The question addressed is which of 11 crystals of space group P2/m has a degree of spin polarisation near the Fermi level of 16.11 %, within 2.00 %. The degree of spin polarisation near the Fermi level is calculated one candidate at a time with PBEsol in FLEUR. All calculations were performed on structures previously relaxed with PBE. Known values of the mean atomic mass are available for every candidate, as listed here.

```json
[
  {"candidate": "Hf2TiVN4", "mean atomic mass (u)": 64.0},
  {"candidate": "Ti2FeMo", "mean atomic mass (u)": 61.9},
  {"candidate": "Fe2NiPt3", "mean atomic mass (u)": 125.9},
  {"candidate": "FeMo3N4", "mean atomic mass (u)": 50.0},
  {"candidate": "Fe2CoPt", "mean atomic mass (u)": 91.4},
  {"candidate": "AlCo", "mean atomic mass (u)": 43.0},
  {"candidate": "Fe3Pt", "mean atomic mass (u)": 90.7},
  {"candidate": "MnFeCo2", "mean atomic mass (u)": 57.2},
  {"candidate": "Ni3Pt", "mean atomic mass (u)": 92.8},
  {"candidate": "MnCoB8", "mean atomic mass (u)": 20.0},
  {"candidate": "CoCu2Ag", "mean atomic mass (u)": 73.5}
]
```

Among crystals of space group P2/m, a higher mean atomic mass has mostly been found together with a higher degree of spin polarisation near the Fermi level in earlier results. The choice of the next candidate is guided by this.

A first calculation was made for Fe2CoPt, giving 65.01 %.

The last result lies above the target, which points to a crystal with a lower mean atomic mass. AlCo, at 43.0 u, produces 16.97 %.

The result matches the target, 16.11 %, and this crystal is accepted. The search is completed after two runs.